Screening crystals that contain tin by melting point

This search looks for a melting point of 1536.6 K, within 30.0 K, among 10 crystals that contain tin, calculating one candidate at a time with PBEsol in VASP. A machine-learned potential gave a first melting point, which was then corrected to PBEsol. From earlier calculations, the candidates have the following Debye temperatures:

| candidate | structure | elastic Debye temperature (K) |
|---|---|---|
| ZnSnAs2 | I-42d | 272.5 |
| Cu2ZnSnSe4 | I-42m | 246.2 |
| Cu2ZnSnS4 | I-42m | 316.1 |
| Pt3Sn | Cu3Au type | 259.9 |
| SnTe | rock salt | 227.6 |
| Ag2HgSnSe4 | I-42m | 160.0 |
| CaSn | Cmcm | 248.7 |
| CdSnAs2 | I-42d | 225.1 |
| Pd3Sn | Cu3Au type | 322.5 |
| PtSn | NiAs type | 236.1 |

For crystals that contain tin, earlier results show Debye temperature and melting point mostly rising together. A higher Debye temperature therefore points to a higher melting point.

The search starts with ZnSnAs2, which gives 758.1 K. Below the target. Next is Pd3Sn, whose Debye temperature is higher at 322.5 K, giving 1522.1 K. With this result, the crystal sought is found after two runs.